Which of the crystals that contain selenium has the wanted density

The question was which of these 13 crystals that contain selenium has a density of 4.909 g/cm³, give or take 0.200 g/cm³. I ran the candidates one by one with PBE in GPAW 26.7.0. These are the known mean atomic masses of the candidates:

<table>
<tr><th>candidate</th><th>structure</th><th>mean atomic mass (u)</th></tr>
<tr><td>Ag4SeS</td><td>Amm2</td><td>90.4</td></tr>
<tr><td>Cd2Hg2TeSeS2</td><td>Pm</td><td>112.1</td></tr>
<tr><td>ZnSe</td><td>zinc blende</td><td>72.2</td></tr>
<tr><td>Al2SeS</td><td>Pmn2_1</td><td>41.2</td></tr>
<tr><td>AuSbSe2</td><td>P3m1</td><td>119.2</td></tr>
<tr><td>Pb6Se5S</td><td>C2/m</td><td>139.2</td></tr>
<tr><td>GeSb2Te3Se</td><td>Imm2</td><td>111.1</td></tr>
<tr><td>Rb5AgSe3</td><td>P-62m</td><td>85.8</td></tr>
<tr><td>GaW4Se8</td><td>F-43m</td><td>110.5</td></tr>
<tr><td>GaInCdSe4</td><td>I-4</td><td>87.5</td></tr>
<tr><td>Ga2Se3</td><td>Cc</td><td>75.3</td></tr>
<tr><td>Mg3Zn2CdSe3S3</td><td>Cm</td><td>54.1</td></tr>
<tr><td>Zr3HfSe8</td><td>Pmmm</td><td>90.3</td></tr>
</table>

Among crystals that contain selenium, a higher mean atomic mass mostly goes with a higher density. That guides the choice here.

First up was Zr3HfSe8. The result was 6.358 g/cm³.

The value was too high, so the next candidate needed a lower mean atomic mass. ZnSe has 72.2 u. Its result was 5.091 g/cm³.

That matches 4.909 g/cm³ within the tolerance. This is the one. It took two runs.